Which of 11 crystals of two elements has a maximum zone-centre phonon frequency without LO shift of 759.4 cm⁻¹, to within 20.0 cm⁻¹? Candidates are calculated one after another with PBE in VASP.

Previous calculations give the following values of the volume per atom for the candidates.

| candidate | structure | volume per atom (Å³) |
|---|---|---|
| TiCo3 | Cu3Au type | 11.7 |
| FePt | P4/mmm | 14.0 |
| MgTe | zinc blende | 34.5 |
| HfSi2 | Fddd | 16.2 |
| ZrO2 | P4_2/mnm | 13.1 |
| MgRh | CsCl type | 15.2 |
| ZrSi2 | I4/mmm | 16.5 |
| CsZn2 | cubic Laves | 31.6 |
| RhSe2 | Pa-3 | 18.8 |
| CuH | wurtzite | 8.1 |
| AgRu3 | P4/mmm | 14.7 |

Among crystals of two elements, earlier results indicate that a larger volume per atom mostly goes with a lower maximum zone-centre phonon frequency without LO shift. The choice of candidates follows this trend. MgTe is taken as the starting candidate, and its maximum zone-centre phonon frequency without LO shift is found to be 230.3 cm⁻¹. With the value too low, RhSe2 is chosen next for its smaller volume per atom of 18.8 Å³. The calculation returns 216.5 cm⁻¹. The calculation for RhSe2 does not follow the rule of thumb, as the result moves away from the target. Other factors besides the volume per atom therefore play a part, and further candidates are examined. With the value too low, CuH is chosen next for its smaller volume per atom of 8.1 Å³. The calculation returns 1133.4 cm⁻¹. Linear estimation from the two latest results points to a volume per atom near 12.5 Å³. The remaining candidate closest to this is ZrO2 (13.1 Å³), for which the result is 749.0 cm⁻¹. The result is within the tolerance, and the search ends with this crystal.